Which of 9 crystals of space group P-43m that contain selenium has a formation energy of -1.0820 eV/atom, within 0.0300 eV/atom? The formation energy is calculated for one candidate at a time, with PBEsol+D3 in SIESTA.

The mean atomic mass is already known for each candidate and is listed below.

<table>
<tr><th>candidate</th><th>mean atomic mass (u)</th></tr>
<tr><td>Na3LuCdSe4</td><td>74.7</td></tr>
<tr><td>Hg4TeSe3</td><td>145.9</td></tr>
<tr><td>BaNa3LuSe4</td><td>77.5</td></tr>
<tr><td>CsK3Na4Se4</td><td>54.8</td></tr>
<tr><td>Na3CaLuSe4</td><td>66.7</td></tr>
<tr><td>Cd4TeSe3</td><td>101.8</td></tr>
<tr><td>Mg4TeSe3</td><td>57.7</td></tr>
<tr><td>Cs3KNa4Se4</td><td>70.5</td></tr>
<tr><td>Zn4TeSe3</td><td>78.3</td></tr>
</table>

For crystals of space group P-43m that contain selenium, earlier results indicate that a higher mean atomic mass mostly goes with a higher formation energy, and the choice of candidates is guided by this.

The first candidate is Hg4TeSe3, and its formation energy comes out as -0.1522 eV/atom. This is too high, so a crystal with a lower mean atomic mass is chosen next: Zn4TeSe3, with a mean atomic mass of 78.3 u. It gives -0.4567 eV/atom. The value is above the target, which points to a lower mean atomic mass. Accordingly, CsK3Na4Se4 (mean atomic mass 54.8 u) is calculated and gives -1.1035 eV/atom. The result falls within the tolerance, and the search among the crystals stops here after three runs.